The aim is to find the pressure at which the lattice thermal conductivity at 300 K of SrSe (rock salt) comes to 19 W/(m K), within 1 W/(m K). Calculations with PBEsol in VASP 6.6.1 are used for this. The available settings are limited to 0, 2, 4 and 6 GPa, and no runs can be made at other values.

Starting at 0 GPa, the result is 15 W/(m K).

Since the first run was made at an extreme setting and returned a value that was too low, the search can continue in one direction only. The next run used 2 GPa and gave 20 W/(m K). The target is 19 W/(m K), and this result falls within the tolerance. The search ends after two runs.